Using the unnamed code with LDA, we search for the uniaxial strain along z at which MgTe (wurtzite) reaches a pressure of 0.26 GPa, within 0.05 GPa. Calculations are available only at the following settings: -3, -2.4, -1.8, -1.2 and -0.6 %.

At -3 %, the first calculation gives 1.23 GPa. The value so far is too high. Since stretching a crystal lowers the pressure in it, the next setting should lie on the side this indicates, so we try -2.4 %. It gives 0.98 GPa. If we draw a straight line through the last two results, it meets the target near -0.67 %. We run at -0.6 %, the closest setting available, and obtain 0.24 GPa. That is close enough to 0.26 GPa, and the search stops after three runs.